Finding the pressure at which SrCl2 (fluorite) attains a target density

The question here is at which pressure the density of SrCl2 (fluorite) reaches 3.28 g/cm³, within 0.01 g/cm³. I answered it with PBEsol calculations in Quantum ESPRESSO. Only a fixed set of settings could be run, namely 0, 0.5, 1 and 1.5 GPa.

A first run at 0 GPa resulted in 3.20 g/cm³. It is known that pressure raises the density. Because the current value was too low, this pointed to 0.5 GPa as the next setting, and the run there gave 3.24 g/cm³. A straight line through the last two runs reaches the target at about 1.00 GPa. The nearest available setting is 1 GPa, and it gave 3.28 g/cm³. This is within the tolerance, so the search ended there after three runs.

The complete sequence of runs is given below.

```json
[
  {"pressure (GPa)": 0, "density (g/cm³)": 3.20},
  {"pressure (GPa)": 0.5, "density (g/cm³)": 3.24},
  {"pressure (GPa)": 1, "density (g/cm³)": 3.28}
]
```